Finding the right share of B replaced by Ga for a chosen shear modulus in BP (zinc blende)

The goal is a shear modulus of 164.7 GPa for BP (zinc blende), give or take 6.0 GPa. The question is what share of B replaced by Ga gets there. We use PBEsol calculations in VASP 6.6.1 to find out. Runs were possible at a fixed set of settings only. These were 0, 25, 50, 75 and 100 %.

At 50 %, the calculation gives 84.0 GPa. This falls short of the target. A single run cannot show the trend, so we test 100 %. It gives 53.5 GPa. The step took us further from the target. So we turn around and try 0 %. It yields 163.6 GPa. That meets the target of 164.7 GPa, so the search is over.